Finding the biaxial strain in the (10-10) plane that gives Cd4Hg4Te7Se (P3m1) a chosen mean nearest-neighbour distance

The question here is at which biaxial strain in the (10-10) plane the mean nearest-neighbour distance of Cd4Hg4Te7Se (P3m1) reaches 2.7700 Å, to within 0.0008 Å. We answer it with PBEsol calculations in VASP. Keep in mind that the search is limited to the settings 0, +0.8, +1.6 and +2.4 %, because runs can only be carried out at these.

A first run at +1.6 % returns 2.7753 Å. The result so far is too high. Since stretching a crystal usually moves its atoms apart, the next setting should lie on the side that corrects this, so we ran 0 %, which gave 2.7647 Å.

From a linear estimate based on the last two runs, about +0.80 % should reach the target. The closest setting available is +0.8 %, giving 2.7700 Å. At +0.8 % we get 2.7700 Å, close enough to 2.7700 Å, so the search ends after three runs.